Matching a target density among crystals of space group P-3m1

Question: which of 12 crystals of space group P-3m1 reaches a density of 8.91 g/cm³, within 0.20 g/cm³? Candidates are taken one by one and calculated with AM05 in SIESTA 5.4.2.

Below, the candidates are listed with their known mean atomic masses.

```
candidate,mean atomic mass (u)
BaMg2P2,49.58
GeSn2Se3,91.16
CrMoN2,43.99
KNaSeO4,29.29
CsNaSeO4,42.70
CaAl2Ga2,46.70
Ga3Ni2,65.31
Sc2GaInO6,37.04
Cu5AuSn6,102.25
Ga3Ag2,84.98
RbNaSeO4,35.92
CaAl2Ge2,47.86
```

For crystals of space group P-3m1, earlier results suggest that mean atomic mass and density rise together: a higher mean atomic mass usually means a higher density. This is how the candidates are chosen.

1. Candidate 1 is CsNaSeO4. The calculation gives 3.82 g/cm³.
2. Below the target. Next is Cu5AuSn6, with a mean atomic mass of 102.25 u, which is higher. The calculation gives 8.86 g/cm³.

That matches the target 8.91 g/cm³ within the tolerance, and the search ends after two runs.